At which share of Se replaced by S does the band gap of Cd3HgSe4 (Pm) come to 0.635 eV, within a tolerance of 0.020 eV? This is established through calculations with PBE using VASP 6.6.1. Only the settings 25, 50, 75 and 100 % are accessible to calculation.

An initial calculation at 75 % yields 0.444 eV. The result lies below the target. Since one run alone does not show which way to go, a further calculation follows at 50 %. It yields 0.310 eV. The previous step moved away from the target, so the search turns to 100 %, on the opposite side. This yields 0.622 eV. The value falls within the accepted tolerance, which brings the search to an end after three runs.

The complete set of runs is given in the table below, in chronological order.

```
share replaced (%)  band gap (eV)
75                          0.444
50                          0.310
100                         0.622
```